## Matching a target density in Si9SnC2 (P3) by varying the biaxial strain in the (0001) plane

The density of Si9SnC2 (P3) is to be brought to 3.16 g/cm³, within 0.01 g/cm³. The required biaxial strain in the (0001) plane is found by runs with PET-OMAD-S, done in UPET 0.3.1. Available settings: -2, -1, 0, +1 and +2 %. No other settings can be run.

First, 0 % is tried. It gives 3.22 g/cm³.

The present value is too high. The side to search is set by a known relation: stretching a crystal usually lowers its density. Accordingly +1 % is used. It yields 3.17 g/cm³.

The target of 3.16 g/cm³ is therefore reached within the tolerance. The search stops here.